# Which share of In replaced by Ga brings InP (zinc blende) to the wanted lattice parameter a?

At which share of In replaced by Ga does the lattice parameter a of InP (zinc blende) come to 5.86 Å, within 0.02 Å? We run PBE calculations in GPAW 26.7.0 to find out. At present the workflow accepts just the settings 0, 25, 50, 75 and 100 %.

The first run, at 50 %, gives 5.75 Å. We are below the target, but one result cannot show the direction. A second run at 0 % gives 5.95 Å. The last two runs define a straight line that meets the target at roughly 22 %. We take 25 %, the nearest available setting, and obtain 5.85 Å. That meets the tolerance, and the search for 5.86 Å ends here.

All runs so far appear in the following table in the order in which they were made.

```
share replaced (%)  a (Å)
50                   5.75
0                    5.95
25                   5.85
```